Runs with MACE-MPA-0 in MACE determine at which biaxial strain in the (0001) plane the volume per atom of SrHfFe2O6 (R3) equals 12.416 Å³, within 0.020 Å³. The available runs cover 0, +1, +2 and +3 % and no other settings.

We start at 0 % and obtain 12.291 Å³.

Because stretching a crystal usually gives it more volume, a result that is too low points to +1 % as the next setting. That run gives 12.425 Å³. The target of 12.416 Å³ is met within the tolerance, so no further run is needed.